# How the biaxial strain in the (010) plane sets the band gap of YScTa2O8 (P2)

Our target is a band gap of 4.679 eV for YScTa2O8 (P2), within 0.002 eV, and the setting to vary is the biaxial strain in the (010) plane. Each run is an r2SCAN calculation in GPAW 26.7.0. The choice is limited, as the calculations can be carried out only at -0.75, 0, +0.75 and +1.5 %.

The opening run is made at +1.5 % and returns 4.580 eV. The search began at an extreme setting, and the result came out too low. That leaves settings on one side only. Trying +0.75 % next gives 4.665 eV. The change was in the right direction, though too small. Pushing on to 0 % gives 4.679 eV. That lies within the tolerance, and no further runs are needed.